Target: a net spin moment per atom of 0.242 μB, within 0.030 μB. Candidates: 10 films that contain titanium. Each is calculated in turn with PBEsol in GPAW. The table lists the mean nearest-neighbour distance of each candidate, taken from earlier calculations.

| candidate | crystal structure | film | mean nearest-neighbour distance (Å) |
|---|---|---|---|
| TiCoCu(001) | – | 9 Å, Co at the surface | 2.367 |
| KTiPBr(11-20) | R3m | 3.8 Å | 2.622 |
| TiInF4(110) | P-43m | 7.2 Å | 1.942 |
| TiVGe4(110) | F222 | 8.5 Å | 2.527 |
| Ti2Fe3Co5(110) | – | 10 Å, Ti at the surface | 2.398 |
| TiCu2Au(110) | P4/mmm | 6.7 Å | 2.599 |
| LaMgTi2(111) | – | 9 Å, Ti at the surface | 2.940 |
| Ti3Nb3Se2O10(100) | – | 10 Å, Se at the surface | 2.021 |
| TiTa2(110) | – | 14 Å, Ti at the surface | 2.745 |
| TiCo2Sn(110) | Heusler | 4.2 Å | 2.349 |

For films that contain titanium, earlier results link a larger mean nearest-neighbour distance to a larger net spin moment per atom in most cases, which helps pick the next candidate.

The search starts with TiInF4(110), which gives 0.167 μB. That is too low, so the next candidate has a larger mean nearest-neighbour distance: TiCo2Sn(110), at 2.349 Å. It gives 0.000 μB. The result of TiCo2Sn(110) is further from the target, not closer. So more than the mean nearest-neighbour distance is at work. The search goes on. Since the value is too low, TiVGe4(110) is tried next for its larger mean nearest-neighbour distance of 2.527 Å. It gives 0.150 μB. Linear estimate: a mean nearest-neighbour distance of about 2.636 Å. Nearest remaining candidate: KTiPBr(11-20), at 2.622 Å. Result: 0.250 μB. The result lies within the tolerance, so this is the crystal being sought.